The search concerns 16 crystals that contain sodium, of which one with a band gap of 5.18 eV (within 0.30 eV) is wanted. Each band gap is calculated separately with LDA in SIESTA. The mean atomic mass of each candidate is already known and is listed below.

| candidate | structure | mean atomic mass (u) |
|---|---|---|
| NaF | rock salt | 20.99 |
| NaRhO2 | R-3m | 39.47 |
| NaLi2Te3 | P-62m | 69.94 |
| NaLiBr2 | P4/mmm | 47.43 |
| Na3AsS3 | R3c | 34.30 |
| NaBiPI | R3m | 97.46 |
| NaLi5Br2Cl4 | C2/m | 29.94 |
| Na3InO2 | Pmmm | 35.96 |
| NaAgSe | P4/nmm | 69.94 |
| NaBO2 | I-42d | 16.45 |
| Na2Ga2TeSe3 | P3m1 | 68.74 |
| NaSbN2 | R-3m | 43.19 |
| NaGaTe2 | I-42d | 86.98 |
| NaLi7Se4 | P-43m | 32.29 |
| NaInO | P4/mmm | 51.27 |
| Na2Zn2TeC | Pmm2 | 52.73 |

It is known from earlier results for crystals that contain sodium that the band gap is mostly smaller when the mean atomic mass is higher. The search is directed accordingly.

As the first candidate, Na2Zn2TeC is calculated, and its band gap comes out as 0.23 eV. Too low a value is obtained, so the search moves to a lower mean atomic mass. For NaBO2, with 16.45 u, the result is 6.45 eV. With a straight line through the last two results, the target is placed at a mean atomic mass of about 23.86 u. Of the candidates left, NaF is nearest, at 20.99 u, and the result is 6.38 eV. Too high a value is obtained, so the search moves to a higher mean atomic mass. For Na3AsS3, with 34.30 u, the result is 1.97 eV. From a linear estimate through the last two results, the target corresponds to a mean atomic mass of about 24.61 u. The closest remaining candidate is NaLi5Br2Cl4, with 29.94 u, which yields 5.36 eV. The target is met by this crystal, so no further candidates are examined.